Finding the biaxial strain in the (001) plane that gives YTaO4 (I-4m2) a chosen mean nearest-neighbour distance

The aim here is to find the biaxial strain in the (001) plane at which YTaO4 (I-4m2) has a mean nearest-neighbour distance of 2.011 Å, within 0.001 Å. The mean nearest-neighbour distance was calculated with PBEsol in GPAW 26.7.0. Only the settings 0, +0.8, +1.6 and +2.4 % are accessible in these calculations.

Starting at +2.4 %, we obtain 2.024 Å. At this point the value is too high. It is known that stretching a crystal usually moves its atoms apart. Following this, we chose +1.6 %, which gives 2.019 Å. The linear estimate based on the last two runs is about +0.32 %. At 0 %, the nearest setting available, the result is 2.011 Å. This is within the tolerance, so the search is complete.

The table below lists all runs described above, in the order in which they were carried out.

\begin{tabular}{lr}
\hline
strain (\%) & mean nearest-neighbour distance (Å) \\
\hline
2.4 & 2.024 \\
1.6 & 2.019 \\
0 & 2.011 \\
\hline
\end{tabular}